Aim: the strain along [11-20] under uniaxial stress that brings the volume per atom of LiAg (P3m1) to 17.570 Å³, within 0.006 Å³. Method: PET-OMat-S in UPET 0.3.1. My calculations are restricted to the settings 0, +1, +2 and +3 %, so I cannot evaluate any value in between.

At +1 %, the first calculation yields 17.482 Å³.

The last run left the value too low. Given that stretching a crystal usually gives it more volume, the next setting should be +2 %. With it I get 17.529 Å³.

The linear estimate from the last two runs is about +2.9 %. The closest setting is +3 %. It gives 17.568 Å³.

With this the target is met, and I close the search after three runs.